Which of 10 crystals that contain hafnium has an effective electron mass of 0.856 mₑ, within 0.040 mₑ? We calculate the effective electron mass for one candidate at a time with TPSS in Quantum ESPRESSO. Structure relaxation was done with r2SCAN prior to the calculations listed here. The table lists the band gap of each candidate from earlier calculations.

```
candidate	structure	band gap (eV)
SrHfAl2O6	P4/mmm	2.30
HfSiS4	I4_1/amd	1.94
ZrHf3O8	P-4m2	4.62
Ba2HfTiO6	P4/mmm	2.58
HfTi3O8	Pmmm	2.06
NaLaHf2O6	Fm-3m	3.34
Zr3HfO8	P1	3.87
HfSiC2	P6_3mc	1.11
ZrHfO4	P2_1	3.92
HfSiO4	P-3m1	4.37
```

In earlier results for crystals that contain hafnium, the band gap and the effective electron mass mostly rise together. A larger band gap points to a larger effective electron mass. This guides the search. The first candidate is SrHfAl2O6. Its effective electron mass comes out as 0.562 mₑ. This falls short. The next candidate, NaLaHf2O6, has a larger band gap of 3.34 eV. Its result is 2.005 mₑ. By a straight line through the last two points, the target lies at a band gap near 2.51 eV. We pick Ba2HfTiO6, with 2.58 eV. It gives 0.661 mₑ. After three runs, the search stopped without a hit. The expected range for the band gap is 2.58 eV to 3.34 eV. This follows from the results and the rule used to pick candidates. No untried candidate is inside this range. The best result was 0.661 mₑ, for Ba2HfTiO6.